At which biaxial strain in the (0001) plane does the density of MgTe (wurtzite) reach 3.717 g/cm³, within 0.007 g/cm³? This is determined by calculations with PBE in GPAW. The available settings are limited to -1.5, -0.75, 0, +0.75 and +1.5 %.

The first run is made at 0 %. Result: 3.669 g/cm³. The value so far is too low. Since stretching a crystal usually lowers its density, the next setting was taken on the side this indicates: -1.5 %, which gave 3.735 g/cm³. A straight line through the last two runs reaches the target at about -1.09 %. The nearest available setting, -0.75 %, gives 3.701 g/cm³. The target of 3.717 g/cm³ is bracketed by the results for -1.5 % and -0.75 %, and these settings are neighbours, but both results are outside the tolerance. The search therefore ends without a setting. The closest result is 3.701 g/cm³, obtained with -0.75 %. A straight line between the two results gives about -1.10 %.

A record of all runs, in chronological order, is given below.

| strain (%) | density (g/cm³) |
|---|---|
| 0 | 3.669 |
| -1.5 | 3.735 |
| -0.75 | 3.701 |